The question is at which biaxial strain in the (001) plane the volume per atom of FeCoN2 (P-4m2) reaches 9.510 Å³, within 0.005 Å³. Calculations with PET-OMat-S in UPET answer it. The set of accessible settings is limited to 0, +0.8, +1.6 and +2.4 %.

The first run is made at +1.6 %. It gives 9.576 Å³.

The current value is too high. It is known that stretching a crystal usually gives it more volume. The next setting is chosen on that basis. The run uses +0.8 %. It gives 9.540 Å³.

Drawing a straight line through the last two runs puts the target at about +0.13 %. The run is made at 0 %, as close as possible. It gives 9.510 Å³.

This value is within the tolerance around the target of 9.510 Å³. The search is complete after three runs.